## Finding a target minimum direct gap among crystals of three elements

The task is to find, among 14 crystals of three elements, one whose minimum direct gap is 2.574 eV within 0.200 eV. The minimum direct gap comes from HSE06 calculations in VASP 6.6.1, run for one candidate at a time. Before these calculations, the structures had been relaxed with PBEsol. Every candidate has a known mean atomic mass, shown in the following table.

| candidate | structure | mean atomic mass (u) |
|---|---|---|
| SnPbTe2 | R-3m | 145 |
| KNbO3 | Amm2 | 36 |
| GaIn4Sb5 | I-4 | 114 |
| Nb2Pb3O8 | C2 | 72 |
| HfPbO3 | P4mm | 87 |
| Ti3GeO8 | Immm | 29 |
| ScGaN2 | R-3m | 36 |
| AlBN2 | Pmc2_1 | 16 |
| Si4Ge5Sn | Cm | 59 |
| Cd2TeS | P6_3mc | 96 |
| In4SbP3 | P-43m | 84 |
| ZnCdO2 | P-4m2 | 52 |
| CsNaSe | P4/nmm | 78 |
| Al5GaAs6 | Pmm2 | 55 |

The choice follows a trend seen in earlier results for crystals of three elements: those with a higher mean atomic mass mostly have a smaller minimum direct gap.

The first candidate is Ti3GeO8, with a minimum direct gap of 3.051 eV. The last result lies above the target. Going to a higher mean atomic mass, the choice is KNbO3 with 36 u, giving 4.229 eV. The result for KNbO3 moved away from the target, against the rule of thumb, so the mean atomic mass is not all that matters here. The search goes on. To bring the value down, the next candidate has a higher mean atomic mass: CsNaSe (78 u). The result is 2.437 eV. That matches the target within the tolerance, so the search stops with this crystal.